## Finding the biaxial strain in the (001) plane that gives WMoSi4 (P4/nmm) a wanted volume per atom

At which biaxial strain in the (001) plane does the volume per atom of WMoSi4 (P4/nmm) reach 13.636 Å³, within 0.030 Å³? This is answered with r2SCAN calculations in VASP. The calculations are limited to -1, 0, +1 and +2 %, and no other settings are possible.

A first calculation at 0 % gives 13.406 Å³. So far the result is too low. From physics we know that stretching a crystal usually gives it more volume. Following that, the next run is at +1 %, which gives 13.632 Å³. With this, the target 13.636 Å³ is met within the tolerance. The search is complete.